Our aim was to locate the strain along [1-100] under uniaxial stress at which TaN (WC type) has a maximum zone-centre phonon frequency without LO shift of 544 cm⁻¹, allowing a deviation of 1 cm⁻¹, and we did this through a series of PBEsol calculations in VASP. The set of settings we were able to run comprises 0, +0.75, +1.5 and +2.25 % and nothing else.

The first run, at +1.5 %, gave 547 cm⁻¹.

The result lay too high. To learn which way to move, we ran a second calculation at +0.75 %, giving 550 cm⁻¹.

Drawing a straight line through the two most recent results puts the target near +2.25 %. We therefore chose +2.25 %, which is as close as the settings allow, and found 544 cm⁻¹.

Since this is within the tolerance, the search was complete.